The task is to find, among 8 crystals that contain sulfur, one with an effective hole mass of 0.78 mₑ within 0.02 mₑ. Candidates are calculated one after another using r2SCAN in the unnamed code. Structural relaxation was done beforehand, with PBE+D3(BJ). Earlier calculations have already provided the minimum direct gap for all the candidates, which are listed here.

```
candidate   structure  minimum direct gap (eV)
Hf2Se3S          C2/m                     0.70
In2SeS          P-6m2                     0.91
Mo3Se2S4           Cm                     1.23
WS2          P6_3/mmc                     1.96
WSeS            P-6m2                     1.64
Al2SeS          P-6m2                     2.71
In2SeS          P-3m1                     0.98
TiSn2Se3S3       P3m1                     0.55
```

In earlier results for crystals that contain sulfur, crystals with a larger minimum direct gap have usually had a larger effective hole mass. The search makes use of this trend.

The first candidate is Mo3Se2S4, whose effective hole mass comes out at 0.72 mₑ.

The value lies below the target, and the next choice is therefore WSeS, with a larger minimum direct gap of 1.64 eV. Its result is 0.77 mₑ.

This is the crystal we were looking for, so the search stops here.